### What strain along [001] under uniaxial stress gives PbTiO3 (P4mm) the wanted elastic constant C11

Aim of these runs: find the strain along [001] under uniaxial stress at which the elastic constant C11 of PbTiO3 (P4mm) comes to 248 GPa within 1 GPa. Method: PBEsol, program: Quantum ESPRESSO 7.5. My calculations are restricted to -4.5, -3, -1.5 and 0 %, so the answer has to come from those runs.

At 0 % the first run gives 241 GPa. Result of the first run too low, and that run used the extreme setting at its end of the range. So I can only move one way. -1.5 % gives 247 GPa. The result matches the target of 248 GPa closely enough, so I end the search.